Finding the pressure at which Rh (fcc) reaches a given Fermi velocity

Consider Rh (fcc). Calculations with optB88-vdW in VASP are used to find the pressure at which its Fermi velocity equals 5.982 ×10⁵ m/s, to within 0.010 ×10⁵ m/s. Runs are available only at 0, 2, 4, 6 and 8 GPa, and no intermediate settings may be used.

A first calculation at 2 GPa yields 5.913 ×10⁵ m/s.

This is too low, and a single run does not tell us which way to go, so we make a second run at 0 GPa. It gives 5.849 ×10⁵ m/s.

From a linear estimate through the last two runs, the target should lie near 4.2 GPa. The closest setting on offer is 4 GPa, which gives 5.975 ×10⁵ m/s.

Since this is close enough to the target of 5.982 ×10⁵ m/s, no further runs are needed.